### Finding the share of Rb replaced by K at which Rb3Bi (Fm-3m) reaches a target volume per atom

The aim of this numerical experiment is to find the share of Rb replaced by K at which the volume per atom of Rb3Bi (Fm-3m) reaches 41.52 Å³, within 0.30 Å³, using PBE calculations in ABINIT 10.8.3. Only the settings 0, 33.3, 66.7 and 100 % are admissible in the runs, which means that the search proceeds over these values alone.

The search opens with a run at 66.7 %, which gives 42.87 Å³. Because the value is too high and the direction of the change is not yet known, a second calculation is carried out at 33.3 %, giving 45.32 Å³. The linear estimate from the last two runs places the target at roughly 85 %, so the next run is made at 100 %, the nearest setting available. It gives 41.54 Å³. Since this falls inside the tolerance, the search ends, after three runs in total.